Search over biaxial strain in the (010) plane for the wanted volume per atom of Na6ZnSn2 (C2/m)

The question for Na6ZnSn2 (C2/m) is at which biaxial strain in the (010) plane its volume per atom reaches 28.7 Å³, within 0.1 Å³. We are answering it with PBEsol calculations in GPAW. For now, the set of settings we can run is limited to 0, +1.2, +2.4 and +3.6 %.

At 0 %, the starting point, the result is 27.6 Å³. So far the result is too low. Since stretching a crystal usually gives it more volume, we moved to +1.2 % next, and that gave 28.1 Å³. From the last two points, a straight line hits the target at roughly +2.6 %. The closest setting on offer is +2.4 %, with a result of 28.7 Å³. With that inside the tolerance, we can stop. The search used three runs altogether.

All runs from this round are collected below, oldest first.

| strain (%) | volume per atom (Å³) |
|---|---|
| 0 | 27.6 |
| 1.2 | 28.1 |
| 2.4 | 28.7 |